### Finding a target band gap among films that contain titanium

The task is to find a crystal with a band gap of 1.9 eV, within 0.2 eV. There are 10 films that contain titanium to choose from. We calculate them one by one with r2SCAN+rVV10 in the unnamed plane-wave code. Below is the mean nearest-neighbour distance of each candidate, as found in earlier calculations.

```
candidate           crystal structure    film  mean nearest-neighbour distance (Å)
ZrTi3O8(100)                     Cmmm   9.9 Å                                1.894
MgTiO3(0001)                      R-3  13.9 Å                                1.889
KLaTiO4(100)                   P4/nmm   3.8 Å                                2.060
Ti2CoNi2Si4(11-20)               P3m1   7.7 Å                                2.295
Hf2TiC3(110)                   I4/mmm   9.1 Å                                2.197
ZrTiO4(100)                      Pmma   9.7 Å                                1.940
TiO2(110)                      rutile   9.7 Å                                1.882
HfTiSi2Ge2(110)                  F222   4.3 Å                                2.566
Ti2In5(100)                    P4/mbm  14.9 Å                                2.912
ZrTi5N6(100)                     C2/m   6.4 Å                                2.091
```

The mean nearest-neighbour distance helps us here. In earlier results for films that contain titanium, crystals with a larger mean nearest-neighbour distance mostly had a smaller band gap.

First we calculate Ti2In5(100). Its band gap is 0.0 eV. The result is too low. A crystal with a smaller mean nearest-neighbour distance should help. We choose HfTiSi2Ge2(110), at 2.566 Å, and get 0.0 eV. This is too low. So we pick a crystal with a smaller mean nearest-neighbour distance: Hf2TiC3(110), with 2.197 Å. It gives 0.0 eV. This lies below the target. So we move to a smaller mean nearest-neighbour distance. TiO2(110) has 1.882 Å and gives 1.8 eV. It is within the tolerance, so the search ends with this crystal.